Finding a crystal of the right maximum zone-centre phonon frequency without LO shift among crystals of four elements

The task is to find which of 13 crystals of four elements has a maximum zone-centre phonon frequency without LO shift of 662.37 cm⁻¹, within 20.00 cm⁻¹. The maximum zone-centre phonon frequency without LO shift is calculated for one candidate at a time, with MACE-MPA-0 in MACE 0.3.16.

Each candidate's mean atomic mass is known already. These values are listed below.

```
candidate    structure  mean atomic mass (u)
TiNb3SiC3         P3m1                 48.84
Y2Pt2BiSb          R3m                149.79
BaCdSO            Cmcm                 74.45
NaLaHf2O6         Amm2                 61.49
Co2NiPdSi8        C2/m                 42.30
Li4TaSbO6           C2                 35.54
Zn3CdTe2O2       P-4m2                 74.47
ZrTa2SiO8        P-4m2                 50.77
Pd3PtSi2Ge2       Amm2                 89.47
HfSnPbC           P3m1                129.10
La3Al2Ga2Cl         Cm                 80.70
Sc4ZnCdO8        F-43m                 34.69
NaCa2Nb3O10     P4/mmm                 33.87
```

Within crystals of four elements, those with a higher mean atomic mass have in earlier results mostly shown a lower maximum zone-centre phonon frequency without LO shift, so the mean atomic mass serves as a guide when choosing among the candidates.

The first candidate is Co2NiPdSi8, whose maximum zone-centre phonon frequency without LO shift comes out at 352.43 cm⁻¹. The value is too low. A lower mean atomic mass should help, so we take NaCa2Nb3O10, whose mean atomic mass is 33.87 u, and obtain 917.55 cm⁻¹. On a straight line through the last two points, the target corresponds to a mean atomic mass of about 37.68 u. We therefore take Li4TaSbO6, whose mean atomic mass of 35.54 u is the closest left, and obtain 656.59 cm⁻¹. The search is thus finished after three runs, since this crystal is the one we set out to find.